The question is at which share of In replaced by Ga the lattice parameter c of In4Sb3P (Cm) reaches 7.386 Å, within 0.030 Å. We answer it with PBEsol calculations in VASP 6.6.1. Runs exist for 0, 25, 50, 75 and 100 %. Those are the only settings we can pick from.

So first we try 100 %. That gives 7.285 Å. So the opening run was at the edge of the range, and it gave too low a value. There is no room to go further out, which means every remaining candidate is on one side. We take 75 % next and get 7.405 Å.

Since this is within the tolerance of the target value, there is no need for another run. If we interpolate between the runs, exactly 7.386 Å would come at about 79.0 %.